Using PET-OMat-S in UPET, we look for the biaxial strain in the (0001) plane at which LaCoO3 (R-3c) has a volume per atom of 11.727 Å³, give or take 0.020 Å³. In this workflow the setting can take the values -1, -0.5, 0, +0.5 and +1 % and nothing in between.

The search begins with a run at -0.5 %, which gives 11.419 Å³. So far the result is too low, and stretching a crystal usually gives it more volume. The search therefore moves to 0 %, on the side that corrects this, and obtains 11.517 Å³. A linear estimate based on the last two runs points to about +1.07 %. At +1 %, the closest setting available, we obtain 11.728 Å³. With that, the target is reached within the tolerance and the workflow stops.